Screening films that contain germanium for a prescribed ionisation energy

This search goes through 15 films that contain germanium to find an ionisation energy of 4.716 eV within 0.070 eV. The calculations use PBEsol in GPAW, one candidate at a time. For each candidate, the mean nearest-neighbour distance has been calculated before. These values are summarised in the table that follows.

```
candidate	crystal structure	film	mean nearest-neighbour distance (Å)
GeSnO4(001)	P-42_1m	12.2 Å	1.9358
Ge4Te2SeS(010)	Cm	6.0 Å	2.5233
CdGeN2(11-20)	P3m1	8.2 Å	1.9194
MgGeSb2(11-20)	P3m1	8.9 Å	2.6328
Si2GeN4(010)	P2_1/m	5.9 Å	1.6993
Si3GeC2(100)	C2	5.0 Å	1.9492
ZnGeN2(11-20)	R3m	9.6 Å	1.8576
Ge3Sn2C(11-20)	P3m1	3.9 Å	2.2370
SiGeO4(001)	P-42_1m	11.2 Å	1.8052
HfGeO4(001)	P2/c	9.9 Å	1.9184
BeGeAs2(11-20)	R3m	3.8 Å	2.2517
RbGeCl3(100)	P2_1/m	21.9 Å	2.5221
NaGeNO(100)	Pca2_1	11.2 Å	1.8944
Si2Ge5C(11-20)	P3m1	3.8 Å	2.1900
Ge4Cl(0001)	–	13 Å, H-capped, Cl at the surface	2.3390
```

Earlier results for films that contain germanium show that those with a larger mean nearest-neighbour distance mostly have a lower ionisation energy. This guides the choice among the candidates. For ZnGeN2(11-20), the first candidate, the ionisation energy is 5.389 eV. The result is above the target. A larger mean nearest-neighbour distance is chosen next: Si2Ge5C(11-20), with 2.1900 Å, which gives 4.960 eV. From a straight line through the last two results, the target lies at a mean nearest-neighbour distance of about 2.3791 Å. The next candidate is Ge4Cl(0001), with 2.3390 Å. Its result is 5.811 eV. Ge4Cl(0001) does not follow the rule of thumb, as its result moved away from the target. Other factors besides the mean nearest-neighbour distance play a role. Since the value is too high, Ge4Te2SeS(010) is taken next for its larger mean nearest-neighbour distance of 2.5233 Å. The result is 4.824 eV. Too high a result calls for a larger mean nearest-neighbour distance. The candidate MgGeSb2(11-20), at 2.6328 Å, gives 4.719 eV. This value is within the tolerance. The search ends with this crystal, after five runs.